## Finding the share of Mg replaced by Zn that gives Mg2SeS (I-42d) the wanted volume per atom

We want to find the share of Mg replaced by Zn that brings the volume per atom of Mg2SeS (I-42d) to 24.075 Å³, within 0.200 Å³. The volume per atom is calculated with LDA, using CP2K 2026.2. Only the settings 0, 25, 50, 75 and 100 % can be used for the calculations.

The first run, at 75 %, gives 21.125 Å³.

This is too low, and one run alone does not show which way to go, so a second run is made at 100 %. It gives 20.199 Å³.

The result moved away from the target. The next run therefore goes to the other side, at 25 %, and gives 23.082 Å³.

The value approached the target without reaching it, so the next run moves on to 0 %. It gives 24.107 Å³.

This is within the tolerance, so the search ends here after four runs.